To find which of 11 crystals that contain aluminium has an elastic constant C13 within 2 GPa of 54 GPa, I calculated the candidates in turn with PET-OMAD-S, using UPET 0.3.1.

For each candidate, the formation energy is known from calculations done before:

```
candidate           formation energy (eV/atom)
Al2CuPt (P-3m1)                          −0.45
TiNbAl4Cu2 (P-4m2)                       −0.22
TaAlRu2 (P4/mmm)                         −0.66
Al2InP2N (I-4m2)                         −0.47
Ta2Al5Pt (P4/mmm)                        −0.31
ScAlGa4N6 (P3m1)                         −0.91
ScAl2In3N6 (P3m1)                        −0.70
Ti2NbAl10W3 (P4mm)                       −0.21
AlIn2Sb2P (I-4m2)                        −0.11
AlCuSe2 (I-42d)                          −0.60
AlIn2AsP2 (I-4m2)                        −0.30
```

I chose with one rule in mind: for crystals that contain aluminium, earlier results show the formation energy and the elastic constant C13 mostly move in opposite directions, so a higher formation energy points to a lower elastic constant C13.

1. The first crystal I calculated was ScAl2In3N6, which gave 102 GPa.
2. That was too high. I tried AlIn2AsP2 next, with a formation energy of −0.30 eV/atom, which is higher, and found 53 GPa.

So this is the crystal I was looking for, and I stopped after two runs.